# Finding a wanted electronic permittivity among crystals of three elements

Using PBEsol in VASP, the electronic permittivity is calculated for candidates from a set of 11 crystals of three elements, one after another, until one reaches 6.610 within 0.100.

The table below lists the minimum direct gap of each candidate, taken from earlier calculations.

| candidate | minimum direct gap (eV) |
|---|---|
| ZrTiO4 (Pmma) | 2.2 |
| Cs3RbI4 (Im-3m) | 3.5 |
| Ca2MgSe3 (P-3m1) | 2.7 |
| InBO3 (R-3c) | 3.3 |
| MgTiO3 (cubic perovskite) | 2.2 |
| RbCdBr3 (P6_3/mmc) | 2.7 |
| AlSbO4 (P3_221) | 2.7 |
| GaAl3N4 (P-4m2) | 3.2 |
| YCuO2 (P6_3/mmc) | 2.7 |
| Cs2HgTe (Heusler) | 2.0 |
| PbSO3 (P2_1/m) | 3.3 |

Earlier results for crystals of three elements show that those with a larger minimum direct gap mostly have a lower electronic permittivity. This guides the choice of candidates. Starting with YCuO2, the search obtains an electronic permittivity of 5.031. Because the last result is too low, the search moves to a crystal with a smaller minimum direct gap, namely Cs2HgTe (2.0 eV). The result is 6.632. This is close enough to the target of 6.610, and the search among the crystals ends here.